**Selecting among crystals of three elements by bulk modulus**

This section identifies which of 11 crystals of three elements reaches a bulk modulus of 54.85 GPa to within 6.00 GPa. Each candidate is calculated in turn with MACE-MPA-0 in MACE. The following table lists the mean nearest-neighbour distance of the candidates, taken from earlier calculations.

```
candidate         structure  mean nearest-neighbour distance (Å)
AlGa2As3               Imm2                                 2.48
Ga3InP4               P-43m                                 2.43
Ge4Te3S               Pm-3m                                 2.94
AlBiO3     cubic perovskite                                 2.06
VCrB4                  Pmma                                 1.89
Ta3B2C                 Amm2                                 2.01
MgZn3Se4               Pmm2                                 2.50
SiSn2Pb7                R3m                                 2.87
Y2C3N6                 C2/m                                 1.43
ZrMoS2                 Pmm2                                 2.53
LiAu7O4                C2/m                                 2.01
```

Earlier results for crystals of three elements show that those with a larger mean nearest-neighbour distance mostly have a lower bulk modulus. This guides the choice of candidates. Ta3B2C is calculated first and gives a bulk modulus of 215.00 GPa. The value is too high. We therefore turn to Ge4Te3S, whose mean nearest-neighbour distance is larger at 2.94 Å, and obtain 53.67 GPa. The search is thus complete after two runs, with this crystal as the result.